The task is to find the pressure at which the volume per atom of CeNiSn (P6_3/mmc) reaches 20.83 Å³, within 0.02 Å³. Calculations with PBEsol in VASP answer it. Only 0, 0.5, 1 and 1.5 GPa can be used. Other settings are not available for runs.

A first calculation at 0 GPa gives 21.09 Å³.
The value so far is too high. It is known that pressure lowers the volume per atom. The next setting is therefore 1 GPa. It gives 20.82 Å³.
This is within the tolerance. The search ends.
Between the runs, interpolation places exactly 20.83 Å³ at roughly 0.963 GPa.